## Finding a target mean nearest-neighbour distance among crystals that contain arsenic

We looked for a crystal among 11 crystals that contain arsenic whose mean nearest-neighbour distance is 2.5568 Å, within 0.0100 Å, calculating one candidate at a time using PBE in GPAW. Below are the candidates with their mean atomic mass, a property known in advance.

| candidate | mean atomic mass (u) |
|---|---|
| GaIn3Sb2As2 (P3m1) | 101 |
| CrAs (Pnma) | 63 |
| AlIn5As3P3 (Cm) | 77 |
| Li4AsCl (R-3m) | 23 |
| Nb2As3P (C2/m) | 74 |
| TaAs2 (P6_222) | 110 |
| Al2BiAs (R3m) | 84 |
| Fe6AsP2 (P-6) | 52 |
| AlGa3As3P (R3m) | 61 |
| Al2InAsP2 (I-4m2) | 51 |
| Ga8Sb3As5 (Cm) | 81 |

Within crystals that contain arsenic, the mean atomic mass and the mean nearest-neighbour distance have mostly risen together in earlier results: a higher mean atomic mass, a larger mean nearest-neighbour distance. That helps decide where to look. The search begins with TaAs2, which gives 2.8068 Å. Since the value is too high, the next candidate should have a lower mean atomic mass. That is AlGa3As3P, at 61 u, and it yields 2.4419 Å. Drawing a straight line through the two most recent results gives a mean atomic mass of roughly 76 u. Among those left, AlIn5As3P3 (77 u) is nearest, and its result is 2.5541 Å. That settles it. This crystal is the one looked for, after three runs in total.